I tried to determine the biaxial strain in the (0001) plane at which Sb2TeSeS (R3m) reaches a band gap of 0.34 eV, allowing a deviation of 0.01 eV. All runs were done with PBE+D3(BJ) in Quantum ESPRESSO 7.5. The settings available to me were -0.75, 0, +0.75 and +1.5 %, and no others.

At −0.75 %, where I began, the value came out as 0.57 eV.
I began with the extreme setting, but the value it gave was too high. All remaining settings lay on one side of it. With 0 % I obtained 0.51 eV.
Using the last two runs for a linear estimate, I expected the target at roughly +2.13 %. At +1.5 %, the closest setting I had, the result was 0.34 eV.
That is close enough to the target of 0.34 eV, and the search ended after three runs.

I have collected every run in the following table, keeping the order in which they were done.

| strain (%) | band gap (eV) |
|---|---|
| −0.75 | 0.57 |
| 0 | 0.51 |
| 1.5 | 0.34 |